The question is which pressure gives La2AlAs3 (P-6m2) a change in volume per atom of -2.3 %, within a tolerance of 0.1 %. Each step is a calculation with PET-OMAD-S, carried out in UPET. Runs are available at 0.5, 1, 1.5 and 2 GPa and at no other settings.

A first calculation at 0.5 GPa yields -0.8 %.

The search began at the edge of the range, where the result turned out too high. That narrowed the options to settings on one side only, and the following run, with 1.5 GPa, gives -2.3 %.

This result is close enough to the target of -2.3 %, and the search stops.